For Si5PbN8 (R-3m) I look for the biaxial strain in the (0001) plane at which the minimum direct gap comes to 0.919 eV, within 0.010 eV, using PBEsol calculations in the unnamed plane-wave code. Runs are possible at 0, +1.5, +3 and +4.5 %, and at no other settings.

To start, I take 0 % and get 1.049 eV.

My first run used a setting at one end of the range, and the value came out too high. That leaves settings on one side only, so I try +3 % next, which gives 0.914 eV.

That meets the target 0.919 eV within the tolerance, and I stop.